At which strain along [001] under uniaxial stress does the volume per atom of LiZnFe2As2 (P4mm) come to 14.43 Å³, within 0.01 Å³? We answer this with PBE calculations in the unnamed plane-wave code. Runs are available at -1, 0, +1 and +2 % and at no other setting.

At 0 %, the first calculation yields 14.35 Å³. The value so far is too low. Since stretching a crystal usually gives it more volume, the search moves to +1 %, which gives 14.43 Å³. With this the search reaches 14.43 Å³ within the tolerance and stops.